Among 10 crystals that contain rhenium, we look for one with a volume per atom of 17.525 Å³, within 0.300 Å³. Each candidate is calculated in turn, using rev-vdW-DF2 in VASP.

As a guide, the following table lists the mean atomic mass of each candidate, which is known beforehand.

| candidate | mean atomic mass (u) |
|---|---|
| Re3WO12 (Pmm2) | 58.4 |
| Re3MoTe8 (P-6m2) | 139.6 |
| ReTeS (P-3m1) | 115.3 |
| VReSe4 (P-6m2) | 92.2 |
| Re4Te5Se3 (Pm) | 135.0 |
| ReWTe2S2 (P-6m2) | 114.9 |
| NbReSe4 (P-6m2) | 99.2 |
| TaReSe4 (P-6m2) | 113.8 |
| TiReSe2S2 (P-6m2) | 76.0 |
| Re3WTe7S (Pm) | 139.0 |

The choice is guided by what earlier results show for crystals that contain rhenium, namely that a higher mean atomic mass mostly comes with a larger volume per atom.

The first candidate is ReTeS, with a volume per atom of 20.762 Å³. Too high. The next candidate, VReSe4, has a lower mean atomic mass (92.2 u) and gives 19.842 Å³. That is too high, so next we take a crystal with a lower mean atomic mass: TiReSe2S2, whose mean atomic mass is 76.0 u. It gives 19.820 Å³. The value exceeds the target, so we turn to a crystal with a lower mean atomic mass. For Re3WO12, at 58.4 u, the result is 12.490 Å³. It is worth recording where this search finishes. The bounds on the mean atomic mass are 58.4 u and 76.0 u, fixed by the results so far and by the guiding rule, and no untried crystal falls between them. The best we managed was 19.820 Å³, for TiReSe2S2, after four runs in total.